At which biaxial strain in the (110) plane does the volume per atom of NaCl (rock salt) reach 22.643 Å³, within 0.040 Å³? This is answered by calculations with PET-OMAD-S in UPET 0.3.1. The admissible settings are 0, +0.75, +1.5 and +2.25 %, and no values between them are computed.

A first calculation at 0 % gives 22.076 Å³. Result so far: too low. Physical basis for the next step: stretching a crystal usually gives it more volume. Next setting: +1.5 %, giving 22.505 Å³. A straight line through the last two points puts the target near +1.98 %. We run at +2.25 %, the nearest available setting, and obtain 22.727 Å³. Results for the neighbouring settings +1.5 % and +2.25 % enclose the target of 22.643 Å³, but no available setting lies within the tolerance. The best result is that of +2.25 %: 22.727 Å³. A linear estimate places the target at about +1.97 %.